## Which pressure gives K2SiF6 (Fm-3m) the desired volume per atom

Target: a volume per atom of 13.27 Å³ for K2SiF6 (Fm-3m), within 0.20 Å³. Setting: pressure. Method: PET-OMAD-S in UPET. Calculations are available only at 0, 3, 6, 9 and 12 GPa.

The search begins at 0 GPa, with a result of 14.74 Å³. Because pressure lowers the volume per atom, a result that is too high points to 3 GPa. That setting gives 13.22 Å³. It matches the target of 13.27 Å³ within the tolerance. No further runs are needed. An interpolation between the runs places exactly 13.27 Å³ at about 2.90 GPa.